At which biaxial strain in the (001) plane does the static permittivity of LuIO (P4/nmm) come to 12.5, to within 0.3? This is answered here by PBE+D3(BJ) calculations using VASP. The available settings are restricted to -2, -1, 0, +1 and +2 %.

The first run, at +2 %, gives 18.3. At the outermost setting used in the first run, the value came out too high, which leaves only the settings on one side. Of these, +1 % is taken next and gives 15.9. From a straight line through the two latest points, the target is expected at about −0.4 %. A run at 0 %, the nearest possible setting, gives 14.6. The last two runs, joined by a straight line, put the target at roughly −1.6 %. The run is made at −2 %, the nearest available setting, and gives 12.6. With this result inside the tolerance, the search is complete after four runs.